## Finding a crystal with a set effective electron mass among crystals of space group R3m

Among 9 crystals of space group R3m, one with an effective electron mass of 0.06 mₑ is sought. The tolerance is 0.01 mₑ. Candidates are calculated one after another with PBE in VASP.

Earlier calculations give the band gap for every candidate. They are listed below.

| candidate | band gap (eV) |
|---|---|
| KLiTa2O6 | 2.7 |
| Al5As4P | 1.4 |
| Y2Sc2GaN5 | 0.4 |
| Al6InSb7 | 0.7 |
| MgZn3HgSe5 | 0.3 |
| Cd2Pb3SeS4 | 0.9 |
| LiAlSe2 | 0.7 |
| Cd4HgS5 | 0.5 |
| BaPbSO | 1.9 |

For crystals of space group R3m, earlier results link band gap and effective electron mass. A higher value of one mostly comes with a higher value of the other. The choice of candidates follows this.

1. Candidate 1 is Cd4HgS5, with an effective electron mass of 0.08 mₑ.
2. The value is above the target. The next candidate should have a smaller band gap. Y2Sc2GaN5 has 0.4 eV, and it gives 0.29 mₑ.
3. Y2Sc2GaN5 does not follow the rule of thumb. Its result lies further from the target. Clearly the band gap is not the whole story, and the search continues. To bring the value down, a smaller band gap was needed. MgZn3HgSe5, with a band gap of 0.3 eV, came next and gave 0.06 mₑ.

The target of 0.06 mₑ is reached within the tolerance. This crystal is the answer, found after three runs.